Among 8 crystals of space group R3m, we want the one that reaches an effective electron mass of 1.13 mₑ, within 0.03 mₑ. We compute the effective electron mass with optB86b-vdW in VASP 6.6.1, one crystal after another. The structures we start from come out of an earlier relaxation with PBEsol, not with the method used here.

Earlier calculations tell us the minimum direct gap of all the candidates. Let us write them down.

```
candidate  minimum direct gap (eV)
Si3SnO8                      3.169
CsGeI3                       0.804
InAlN2                       0.887
ScInN2                       1.389
VGaC2                        1.371
BaCaTi2O6                    2.300
CdPbSeS                      0.906
CaTi2PbO6                    2.485
```

Among crystals of space group R3m, a larger minimum direct gap mostly goes with a larger effective electron mass, judging by earlier results. That guides our choice here.

1. Our first calculation, for CsGeI3, gives an effective electron mass of 0.24 mₑ.
2. Too low. We move to a larger minimum direct gap and take CaTi2PbO6, whose minimum direct gap is 2.485 eV. It gives 1.14 mₑ.

So this is the crystal we are looking for, and we stop after two runs.